For Ga2O3 (C2/m), I searched for the biaxial strain in the (001) plane that gives a mean nearest-neighbour distance of 1.861 Å, within 0.001 Å. The runs used PBEsol in VASP 6.6.1. At the moment the only settings I can compute are -1.2, 0, +1.2 and +2.4 %.

I started at 0 %. That gives 1.868 Å. Right now the value is too high. Since stretching a crystal usually moves its atoms apart, I moved to −1.2 %. The value there is 1.861 Å. That result meets the target within the tolerance. No further runs are needed.